## Finding a chosen elastic constant C33 among crystals of space group P-4m2

Here the question is which of 9 crystals of space group P-4m2 gives an elastic constant C33 of 27.68 GPa. A deviation of 3.00 GPa is allowed. The elastic constant C33 is calculated candidate by candidate, using PBE+D3(BJ) in VASP 6.6.1. Earlier calculations give the formation energy of each candidate. The table lists them.

```
candidate  formation energy (eV/atom)
Al2SbAs                         -0.21
ZnHgI4                          -0.69
MgHgI4                          -0.92
SiPbS4                          -0.26
HgIBr                           -0.59
HgICl                           -0.59
SiGeS4                          -0.54
Al2BiAs                         -0.06
CdHgI4                          -0.70
```

Earlier results cover crystals of space group P-4m2. In them, the elastic constant C33 is mostly higher where the formation energy is higher. This helps decide which candidate to try. The search begins with CdHgI4. The elastic constant C33 is 15.16 GPa. Too low. The next candidate needs a higher formation energy. That is HgIBr, at -0.59 eV/atom. Its result is 15.11 GPa. This step went the wrong way. HgIBr was chosen for its formation energy, but the result moved away. The formation energy alone does not decide. The search continues. Since the result is below the target, a crystal with a higher formation energy is chosen next. This is SiGeS4, whose formation energy is -0.54 eV/atom, and it gives 27.62 GPa. The value lies within the tolerance. The crystal we wanted has been found.